# Reaching a wanted mean nearest-neighbour distance in CsPd2F5 (Imma): a scan of the biaxial strain in the (001) plane

For CsPd2F5 (Imma), the biaxial strain in the (001) plane is varied until the mean nearest-neighbour distance reaches 2.205 Å within 0.001 Å, with each run calculated by PBE in Quantum ESPRESSO. At settings other than 0, +0.75, +1.5 and +2.25 %, no runs could be done.

At 0 %, the first calculation gives 2.198 Å.

Up to this point the value was too low. It is known that stretching a crystal usually moves its atoms apart, so the search moved to +1.5 % and obtained 2.210 Å.

From a straight line through the last two runs, the target should be reached near +0.88 %. The run at +0.75 %, the nearest available setting, gives 2.205 Å.

This meets the target within the tolerance, which ended the search.